For Cd2SiSnP4 (I-4), the biaxial strain in the (110) plane is sought at which the density comes to 4.54 g/cm³, within 0.01 g/cm³. Each run is a calculation with r2SCAN in the unnamed plane-wave code. The set of settings at which calculations were possible is limited to -2.4, -1.2, 0, +1.2 and +2.4 %.

Calculated at 0 %, the value is 4.41 g/cm³. At this stage the result is too low. It is known that stretching a crystal usually lowers its density, and the search therefore moves to −2.4 %. This setting gives 4.54 g/cm³. Since this agrees with the target of 4.54 g/cm³ to within the tolerance, the search concludes after two runs.